### Setting the in-plane stress of Ga2SbAs (P-4m2) by biaxial strain in the (001) plane

For Ga2SbAs (P-4m2), the biaxial strain in the (001) plane is varied until the in-plane stress lies within 0.2 GPa of 1.5 GPa. The in-plane stress at each setting is calculated with MACE-MPA-0 in MACE 0.3.16. Runs are available only at -2.4, -1.2, +1.2 and +2.4 %.

A first calculation at −2.4 % yields −1.7 GPa.

The result so far is too low. Since more stretching needs more tensile stress, the next run uses +1.2 %, which gives 0.8 GPa.

A straight line through the last two runs reaches the target at about +2.2 %. The nearest available setting, +2.4 %, gives 1.5 GPa.

This is within the tolerance, and the search ends.